This section reports on a search among 11 crystals that contain titanium for one with a formation energy of -0.4672 eV/atom, with a tolerance of 0.0500 eV/atom. Each candidate is calculated in turn with PET-OMat-S in UPET. The candidates and their mean nearest-neighbour distances, as known from earlier calculations, are summarised below.

| candidate | structure | mean nearest-neighbour distance (Å) |
|---|---|---|
| Ti2Nb3Ge3 | P6_3/mcm | 2.640 |
| Ti2AlGa | Pmmm | 2.807 |
| TiNbAl2Cu4 | Pmm2 | 2.661 |
| ZrTi2N3 | C2/c | 2.142 |
| Ti2V2PdSi3 | Pmmm | 2.579 |
| TiTaSi2Ge2 | C2 | 2.599 |
| TiNbN2 | I4_1/amd | 2.130 |
| TiCu | WC type | 2.708 |
| HfTiVN3 | P-3m1 | 2.144 |
| Ti2NiCu | P4/mmm | 2.621 |
| BaTi2PbS6 | P4/mmm | 2.591 |

Within crystals that contain titanium, earlier results suggest that the formation energy is mostly higher where the mean nearest-neighbour distance is larger. The candidates are chosen with this in mind.

The search started from TiTaSi2Ge2, for which the calculated formation energy is -0.4020 eV/atom. The result lies above the target. Accordingly, Ti2V2PdSi3 was selected, whose mean nearest-neighbour distance of 2.579 Å is smaller. Its calculation yielded -0.4817 eV/atom. The result matches the target of -0.4672 eV/atom, so this is the crystal that was looked for.